Finding the right strain along [0001] under uniaxial stress for a chosen mean nearest-neighbour distance in SiC (R3m)

We set out to find which strain along [0001] under uniaxial stress gives SiC (R3m) a mean nearest-neighbour distance of 1.8795 Å, within 0.0010 Å, by calculating with r2SCAN in the unnamed plane-wave code. Any answer has to come from a short list, since runs are available at -1.6, -0.8, 0, +0.8 and +1.6 % and nowhere in between.

A first calculation at 0 % comes out at 1.8849 Å. Because stretching a crystal usually moves its atoms apart, a value that is too high points towards −0.8 %. Running that setting yields 1.8792 Å. Close enough to the target of 1.8795 Å, that result ends the search.